Finding the biaxial strain in the (001) plane at which Sc3InN4 (C2/c) reaches a target mean nearest-neighbour distance

Which biaxial strain in the (001) plane gives Sc3InN4 (C2/c) a mean nearest-neighbour distance of 2.242 Å? We accept results within 0.002 Å. The calculations use MACE with MACE-MPA-0. We can only run the calculation at -1.5, 0, +1.5 and +3 %. No other settings are available.

The first setting is 0 %. It gives 2.229 Å. So far the result is too low. Because stretching a crystal usually moves its atoms apart, the next setting is +1.5 %. It gives 2.243 Å. That is within the tolerance, so the search stops here.